The aim is to identify the strain along [110] under uniaxial stress for which Ba2YTaO6 (Fm-3m) exhibits a volume per atom of 15.570 Å³ within 0.010 Å³. The calculations employ PET-OMat-S as implemented in UPET. Calculations could be carried out only at -2, -1, 0, +1 and +2 %.

The first run, at +2 %, gives 15.647 Å³.
The value obtained so far is too high. Since stretching a crystal usually gives it more volume, the next run used 0 %, which gave 15.499 Å³.
A straight line through the last two runs reaches the target at approximately +1.0 %. The nearest available setting, +1 %, gives 15.572 Å³.
With this result inside the tolerance, the search is complete after three runs in total.

The table below lists each of the runs discussed, in the order of execution.

| strain (%) | volume per atom (Å³) |
|---|---|
| 2 | 15.647 |
| 0 | 15.499 |
| 1 | 15.572 |